The question is at which biaxial strain in the (100) plane the volume per atom of AlGaIn2As4 (Pm) reaches 26.16 Å³, within 0.10 Å³. I answered it with PBE calculations in CP2K 2026.2. Only the following settings are available for the runs: -3, -1.5, 0, +1.5 and +3 %.

Starting at +3 %, the run gives 28.02 Å³.
The value so far is too high. Since stretching a crystal usually gives it more volume, the next setting to try is +1.5 %, and that gives 27.38 Å³.
A linear estimate from the last two runs says about -1.4 %. So the next run is at -1.5 %, the nearest available, giving 26.15 Å³.
The result is within the tolerance around the target, which ends the search after three runs.